We want the net spin moment per atom of CrSBr (single layer) to come to 0.990 μB, within 0.040 μB, and ask which share of Cr replaced by Co achieves this. The answer comes from PBE calculations in GPAW. Only the settings 0, 25, 50 and 75 % are open to calculation, and no values in between can be tried.

At 50 %, the starting point, the result is 0.500 μB.

The value is too low, but from one run we cannot tell the direction. So we try 75 %, which gives 0.252 μB.

A straight line through the last two runs reaches the target at about 1 %. The nearest setting available is 0 %, which gives 1.000 μB.

This result lies within the tolerance, which completes the search.